## Finding the share of In replaced by Ga that gives KIn3 (Fm-3m) a target mean nearest-neighbour distance

We determine, through calculations with PBEsol in GPAW, the share of In replaced by Ga at which the mean nearest-neighbour distance of KIn3 (Fm-3m) equals 3.1198 Å within 0.0100 Å. Because the runs could be performed only at 0, 33.3, 66.7 and 100 %, the search for the wanted value is restricted to these settings.

Starting at 100 %, the calculation returns 3.0299 Å.

With the first run at a limit of the range and its value too low, the search could move in one direction only. It turned next to 33.3 %, and the result was 3.2044 Å.

Drawing a straight line through the last two results places the target near 66 %. The run at 66.7 %, the nearest possible setting, gives 3.1145 Å.

The result falls within the tolerance, which ends the search after three runs.